We seek the pressure at which the mean nearest-neighbour distance of Cr2FeS4 (spinel) comes to 2.184 Å, within 0.007 Å. Each run is a calculation with PET-OMat-S in UPET. Calculations can be run only at the settings 0, 2.5, 5 and 10 GPa.

At 0 GPa, the calculation yields 2.332 Å. The current value is too high. Since pressure usually brings the atoms closer together, the setting should move accordingly. The next run uses 5 GPa. Its value is 2.252 Å. A straight line through the last two runs reaches the target at about 9.2 GPa. The nearest available setting is 10 GPa, and it gives 2.188 Å. This value is close enough to the target of 2.184 Å. No further run is needed.